PBE calculations in GPAW are used to find the strain along [1-100] under uniaxial stress that gives GaAlAs2 (R3m) a volume per atom of 24.09 Å³. A result within 0.04 Å³ counts as a match. Only -3, -1.5, 0, +1.5 and +3 % can be used as settings.

First run: 23.79 Å³ at 0 %. A value that is too low calls for a change of setting. It is known that stretching a crystal usually gives it more volume. This points to +3 %. With +3 %, the value is 24.17 Å³. Between 0 % and +3 % the value crosses the target. +1.5 % is chosen from that interval. The result there is 23.98 Å³. Between +1.5 % and +3 % there is no further setting. The target of 24.09 Å³ lies between their two results. Each misses it by more than the tolerance. The closer is +3 %, giving 24.17 Å³. A linear estimate places the target near +2.4 %.